Finding the biaxial strain in the (001) plane that gives Ge2CSO (Cc) a chosen strain normal to the plane

For Ge2CSO (Cc), the strain normal to the plane should reach 0.276 %, within 0.030 %. The biaxial strain in the (001) plane needed is found with PBE in VASP 6.6.1. Calculations are available only at -1.5, -0.75, +0.75 and +1.5 %.

At +1.5 %, the first run gives −0.301 %.

−0.75 % comes next and gives 0.128 %. It was chosen because the value so far is too low and a crystal that is stretched in a plane usually gets thinner across it.

Through the last two results, a straight line meets the target at about −1.53 %, so the next run is at −1.5 %. It gives 0.265 %.

This is within the tolerance, so the search ends after three runs.